The target is a lattice parameter c of 11.79 Å for Cs2AgSbI6 (P4/mmm). A deviation of up to 0.06 Å is acceptable. We change the pressure and calculate with PBE in VASP 6.6.1. Only the following settings can be chosen for a run: 0, 2, 4 and 6 GPa.

We begin at 0 GPa. The first run gives 12.43 Å.

The current value is too high. Here the physics helps, since pressure usually shortens the lattice parameters. The next setting is therefore 2 GPa. It gives 11.76 Å. This is within the tolerance. So the search stops here.